Which biaxial strain in the (001) plane gives HgCdSe2 (Cm) the wanted density

We look for the biaxial strain in the (001) plane that brings the density of HgCdSe2 (Cm) to 6.676 g/cm³ (tolerance 0.007 g/cm³), calculating with r2SCAN in the unnamed code. Settings available for runs: -1.5, -0.75, 0, +0.75 and +1.5 %. Intermediate values are not covered.

At -1.5 %, the calculation gives 6.771 g/cm³.

So far the result is too high. It is known that stretching a crystal usually lowers its density, so -0.75 % is the next setting to try. It gives 6.729 g/cm³.

A straight line through the two latest runs hits the target near +0.20 %, so the next run is at 0 %. It gives 6.691 g/cm³.

The direction was right, the step too short. At +0.75 %, further on, the result is 6.654 g/cm³.

No setting reaches the target. 0 % and +0.75 % are neighbouring settings whose results bracket 6.676 g/cm³, but neither lies within the tolerance. The closer one is 0 %, with 6.691 g/cm³. A straight line between the two results reaches the target at about +0.30 %.